**Selecting a crystal from films that contain phosphorus by its surface energy**

Among 9 films that contain phosphorus, I look for one whose surface energy is 1.67 J/m² within 0.04 J/m². Each candidate gets its own LDA calculation in CP2K. The table gives the mean nearest-neighbour distance of each candidate, taken from earlier calculations.

```
candidate	crystal structure	film	mean nearest-neighbour distance (Å)
In2AsP(11-20)	P3m1	8.4 Å	2.5271
AlIn2P3(010)	Cc	7.0 Å	2.3843
B6P(10-11)	R-3m	9.5 Å	1.7385
CaCo2P2(100)	I4/mmm	7.6 Å	2.2478
Al5SbAs2P2(010)	Imm2	6.0 Å	2.4042
LaNi2P2(100)	I4/mmm	4.0 Å	2.3083
Ga2AsP(11-20)	P3m1	7.8 Å	2.3331
Al2PN(11-20)	P3m1	5.2 Å	1.9471
AlGaSbP(11-20)	R3m	6.2 Å	2.4097
```

Earlier results for films that contain phosphorus show that those with a larger mean nearest-neighbour distance mostly have a smaller value of surface energy. I use this to choose the next candidate.

The first candidate is In2AsP(11-20), with a surface energy of 0.61 J/m². That is too low, so I take a crystal with a smaller mean nearest-neighbour distance next: CaCo2P2(100), whose mean nearest-neighbour distance is 2.2478 Å. It gives 1.67 J/m². This crystal meets the target, and I end the search.